Picking out one of the crystals that contain cadmium by its elastic constant C11

We're looking among 11 crystals that contain cadmium for one with an elastic constant C11 of 344.8 GPa, give or take 6.0 GPa. Each candidate is calculated with MACE-MPA-0+D3(BJ) in MACE, one after the other.

We can start from what earlier calculations tell us, namely the volume per atom of each candidate:

| candidate | volume per atom (Å³) |
|---|---|
| CsCdAs3O6 (R3) | 20.34 |
| HfZnCdGeO6 (R3) | 11.18 |
| Mg3Cd3Se5S (P3m1) | 26.90 |
| MgCd4Te2Se3 (R3m) | 30.83 |
| Be3Cd3Se5S (P3m1) | 21.84 |
| MgZnCd2O4 (P3m1) | 14.21 |
| Cd3Hg3Se5S (P3m1) | 28.68 |
| Mg2Cd4SeS5 (P3m1) | 24.85 |
| AlInCdO4 (R3m) | 12.43 |
| CdTe (wurtzite) | 35.14 |
| Zn3CdO4 (R3m) | 13.15 |

So for crystals that contain cadmium, the earlier results suggest a rule: when the volume per atom is larger, the elastic constant C11 is mostly lower. We use that to pick candidates.

1. We start with Zn3CdO4, and its elastic constant C11 comes out at 170.1 GPa.
2. The value is below the target, so we move to HfZnCdGeO6, with its smaller volume per atom of 11.18 Å³. It gives 343.7 GPa.

This is close enough to the target of 344.8 GPa, so the search can stop with this crystal.